The change in volume per atom of chromium-doped crystals that contain nitrogen: a search for a wanted value

We now ask which of 14 chromium-doped crystals that contain nitrogen has a change in volume per atom of -0.415 %, within 0.100 %. The change in volume per atom is calculated with PET-OMat-S in UPET, one candidate at a time. The following table gives the distance to the site's neighbours for each candidate, as obtained in earlier calculations.

| candidate | crystal structure | defect | mean distance to neighbours (Å) |
|---|---|---|---|
| Ge2SiN4 | R3m | Cr-doped, cell of 28 atoms | 1.8611 |
| NbVN2 | Pmm2 | Cr-doped, cell of 32 atoms | 2.1194 |
| Si3N4 | P6_3/m | Cr-doped, cell of 28 atoms | 1.8390 |
| WMoN2 | P3m1 | Cr-doped, cell of 32 atoms | 2.1258 |
| MoN | P6_3/mmc | Cr-doped, cell of 32 atoms | 2.1166 |
| Ti6CN5 | Cmmm | Cr-doped, cell of 24 atoms | 2.1085 |
| HfWN2 | P-6m2 | Cr-doped, cell of 36 atoms | 2.1614 |
| Si2SnN4 | Pm | Cr-doped, cell of 28 atoms | 1.8176 |
| W3Mo2N5 | Cm | Cr-doped, cell of 30 atoms | 2.2143 |
| Si2GeN4 | Cc | Cr-doped, cell of 28 atoms | 1.8447 |
| InN | wurtzite | Cr-doped, cell of 48 atoms | 1.9142 |
| VFeN2 | P-4m2 | Cr-doped, cell of 32 atoms | 1.8735 |
| TiN | rock salt | Cr-doped, cell of 32 atoms | 2.0983 |
| ZrHfTiN3 | P3m1 | Cr-doped, cell of 24 atoms | 2.1662 |

Among chromium-doped crystals that contain nitrogen, a larger distance to the site's neighbours has mostly gone together with a smaller change in volume per atom in earlier results. This helps us decide which candidate to try next.

We start the search with Cr-doped Ti6CN5 and obtain -0.909 %. The result is below the target. We therefore choose a candidate with a smaller distance to the site's neighbours, namely Cr-doped TiN at 2.0983 Å, and obtain -0.685 %. We are below the target, and a crystal with a smaller distance to the site's neighbours comes next: Cr-doped InN, at 1.9142 Å. Its result is -1.142 %. The result for Cr-doped InN moved away from the target, against the rule of thumb, so the distance to the site's neighbours is not all that counts. We continue the search. Since the value is too low, the next candidate should have a smaller distance to the site's neighbours. We take Cr-doped Si2SnN4, with 1.8176 Å, which gives 1.690 %. The last two results give a linear estimate. The target should lie at a distance to the site's neighbours of about 1.8894 Å. Among those left, Cr-doped VFeN2 is closest at 1.8735 Å. It yields -0.502 %. This is close enough to the target, so we have found the crystal in question.